Calculations with PBE, performed in SIESTA 5.4.2, are used to determine the strain along [110] under uniaxial stress at which Zn2TeSe (P-4m2) attains a volume per atom of 26.41 Å³, to within 0.01 Å³. The set of settings at which calculations were possible is limited to -1, 0, +1 and +2 %.

The search begins at 0 %, where the value obtained is 26.32 Å³. The search has so far produced a value that is too low. As stretching a crystal usually gives it more volume, the next run is made at +2 %, which returns 26.45 Å³. The last two results, joined by a straight line, indicate a setting of about +1.4 %. The next run uses the closest available value, +1 %, and gives 26.39 Å³. No available setting meets the target. The target of 26.41 Å³ lies between the results for the neighbouring settings +1 % and +2 %, yet neither result falls within the tolerance. The closer of the two is +1 %, with 26.39 Å³. Linear interpolation between them reaches the target at approximately +1.3 %.